### A search among films with (11-20) faces for a crystal with a given surface energy

This search looks among 12 films with (11-20) faces for one whose surface energy is 0.51 J/m² within 0.08 J/m², calculating candidates one by one with r2SCAN in the unnamed plane-wave code. Earlier calculations provide the mean nearest-neighbour distance for every candidate, as summarised below.

\begin{tabular}{lrrr}
\hline
candidate & crystal structure & film & mean nearest-neighbour distance (Å) \\
\hline
Si3Ge3Sn2C2(11-20) & R3m & 5.6 Å & 2.14 \\
NaCrSe2(11-20) & R-3m & 5.6 Å & 2.59 \\
ZnSnSbAs(11-20) & R3m & 4.3 Å & 2.52 \\
HfVN2(11-20) & P-6m2 & 7.3 Å & 2.03 \\
InN(11-20) & wurtzite & 9.0 Å & 2.12 \\
Y4InAgHg2(11-20) & R-3m & 7.8 Å & 3.13 \\
ZrNbN2(11-20) & P-6m2 & 6.1 Å & 2.09 \\
Y2GaInN4(11-20) & R-3m & 6.7 Å & 2.10 \\
ScInSe2(11-20) & R3m & 9.6 Å & 2.67 \\
ScZnAlO4(11-20) & R3m & 8.0 Å & 1.89 \\
Li2NbBiO6(11-20) & R-3 & 7.8 Å & 1.93 \\
TiTaCN(11-20) & R3m & 6.1 Å & 2.05 \\
\hline
\end{tabular}

For films with (11-20) faces, earlier results indicate that the surface energy is mostly lower where the mean nearest-neighbour distance is larger, and the search made use of this. Starting with ScZnAlO4(11-20), the calculated surface energy is 1.34 J/m². The value exceeds the target, so the next candidate has a larger mean nearest-neighbour distance. This is Si3Ge3Sn2C2(11-20), with 2.14 Å, and it gives 0.67 J/m². Since the result lies above the target, we turn to a crystal with a larger mean nearest-neighbour distance, namely ZnSnSbAs(11-20) (2.52 Å), which yields 0.45 J/m². Since this result lies within the tolerance, the crystal is the one sought, and no further candidates were needed.